The task is to find the biaxial strain in the (0001) plane at which Ba2N (R-3m) has a c-axis product of resistivity and mean free path of 681.1 ×10⁻¹⁶ Ω m², to within 10.0 ×10⁻¹⁶ Ω m². The c-axis product of resistivity and mean free path is calculated with r2SCAN in the unnamed plane-wave code. The available settings are -2.4, -1.2, 0, +1.2 and +2.4 %, and no other values can be run.

Starting at 0 %, we obtain 206.3 ×10⁻¹⁶ Ω m². The first result falls short of the target. A second point is needed to see the direction, so we calculate at +1.2 % and get 651.2 ×10⁻¹⁶ Ω m². The last step went the right way but not far enough, so the next run is at +2.4 %, further on. It gives 686.0 ×10⁻¹⁶ Ω m². Since this value lies within the tolerance, no further run is needed.